The question is which of 11 crystals that contain gadolinium has an elastic constant C11 of 178 GPa, to within 7 GPa. We answer it with MACE-MPA-0 calculations in MACE 0.3.16, one candidate at a time. Earlier calculations provide the mean nearest-neighbour distance for every candidate, as the following table shows.

```
candidate              mean nearest-neighbour distance (Å)
GdYN2 (P4/mmm)                                        2.48
GdLuO3 (P-3m1)                                        2.27
LaGdCuO4 (I4mm)                                       2.17
GdMg (CsCl type)                                      3.31
GdNiBi (half-Heusler)                                 2.83
GdSeS (P4/nmm)                                        2.84
GdScO3 (P3m1)                                         2.18
GdZnTl (P6_3/mmc)                                     2.93
NaGdGa6 (P4/mmm)                                      2.99
LaGdSO2 (P3m1)                                        2.47
Gd2O3 (P-3m1)                                         2.32
```

Earlier results for crystals that contain gadolinium show that those with a larger mean nearest-neighbour distance mostly have a lower elastic constant C11, and this trend guides the choice among the candidates.

The first candidate, GdZnTl, gives 120 GPa.

To bring the value up, we select GdNiBi, whose mean nearest-neighbour distance of 2.83 Å is smaller, and obtain 177 GPa.

This crystal meets the requirement, and no further candidates need checking.